This report tracks a search: we vary the biaxial strain in the (010) plane for GaInN2 (Cm) until its mean nearest-neighbour distance reaches 2.0022 Å within 0.0010 Å, calculating with MACE-MPA-0 in MACE. We restrict the search to -2.25, -1.5, -0.75 and 0 %, since the setup allows runs at these settings only.

Our first run uses -0.75 % and returns 2.0085 Å. The current value is too high, and stretching a crystal usually moves its atoms apart. The next run therefore uses -1.5 % and returns 2.0021 Å. The result matches 2.0022 Å within the tolerance, and the search stops after two runs. An interpolation between the runs puts the exact value of 2.0022 Å at about -1.488 %.